Task: find the thickness of a film with (110) faces at which the surface energy of SnSb (rock salt) reaches 0.287 J/m², within 0.004 J/m². Calculations use MACE-MPA-0 in MACE. Only 4.3, 8.6, 12.9 and 17.2 Å are available as settings for the runs.

The first run, at 8.6 Å, gives 0.252 J/m².

Too low. With one point the trend is unknown, so 4.3 Å is tried next, giving 0.192 J/m².

The last step went the wrong way. The next run is on the other side, at 12.9 Å, and gives 0.276 J/m².

Not far enough yet. At 17.2 Å, further along, the value is 0.287 J/m².

That meets the target of 0.287 J/m² within the set tolerance, so no further runs are needed.